## Selection of a crystal by maximum zone-centre phonon frequency without LO shift from crystals of space group R-3m that contain hydrogen

The search concerns 11 crystals of space group R-3m that contain hydrogen, of which one with a maximum zone-centre phonon frequency without LO shift of 1145.52 cm⁻¹ (within 20.00 cm⁻¹) is wanted. Each maximum zone-centre phonon frequency without LO shift is calculated separately with PET-OMat-S in UPET 0.3.1. Earlier calculations give the following values of the volume per atom for the candidates.

```
candidate  volume per atom (Å³)
Li2HCl                    13.16
SrHfH6                     8.49
CaHfH6                     7.71
HfPbH6                     9.04
TiNbH4                     7.62
LaGdH6                     9.96
LaCeH6                    10.50
NbSnH4                     9.13
LaScH4                    12.01
LaNdH6                    10.39
ZrNbH4                     8.59
```

It is known from earlier results for crystals of space group R-3m that contain hydrogen that the maximum zone-centre phonon frequency without LO shift is mostly lower when the volume per atom is larger. The search is directed accordingly.

As the first candidate, NbSnH4 is calculated, and its maximum zone-centre phonon frequency without LO shift comes out as 1576.58 cm⁻¹. The value lies above the target. The next candidate, LaScH4, has a larger volume per atom (12.01 Å³) and yields 1193.53 cm⁻¹. This is too high, so a crystal with a larger volume per atom is taken next: Li2HCl, with 13.16 Å³. It gives 742.54 cm⁻¹. From the results so far and the rule that guided the search, the wanted crystal is expected to have a volume per atom between 12.01 Å³ and 13.16 Å³. No untried candidate falls in this range, so the search is ended here. The closest result was obtained for LaScH4, with 1193.53 cm⁻¹.